## Searching crystals that contain tin for a set effective hole mass

Of 10 crystals that contain tin, we looked for one with an effective hole mass of 1.320 mₑ to within 0.060 mₑ, calculating the effective hole mass with r2SCAN in the unnamed code for one candidate at a time.

Values of band gap for all candidates were already available from earlier calculations:

```
candidate              band gap (eV)
SiGeSn2O8 (C2/m)               2.475
SrSn2PbO6 (I-42m)              2.216
GaAgSnS4 (I-4)                 1.874
Si2Ge3Sn (Cc)                  0.721
ThPdSn (half-Heusler)          0.433
CaTi2SnO6 (P4mm)               1.273
Si2Ge3SnN8 (Pm)                2.703
TiSi2SnO8 (P3m1)               4.115
Ge3Sn9O16 (C222)               1.793
Zr2Sn3O10 (Cmmm)               3.105
```

Earlier results for crystals that contain tin showed that those with a larger band gap mostly had a larger effective hole mass, and this guided the choice.

First, SiGeSn2O8 was calculated and gave 1.445 mₑ. Since the result was too high, we chose SrSn2PbO6, with a smaller band gap of 2.216 eV. It gave 1.417 mₑ. From a straight line through the two latest results, the target lay near a band gap of 1.319 eV. We took CaTi2SnO6, at 1.273 eV, and obtained 0.674 mₑ. The linear estimate pointed to a band gap of about 2.093 eV. Among the remaining candidates, GaAgSnS4 was nearest with 1.874 eV, and it gave 1.801 mₑ. A straight line through the last two results put the target at a band gap of about 1.617 eV. Of those left, Ge3Sn9O16 came nearest, at 1.793 eV, and gave 1.295 mₑ. This was the crystal being looked for, and the search ended there.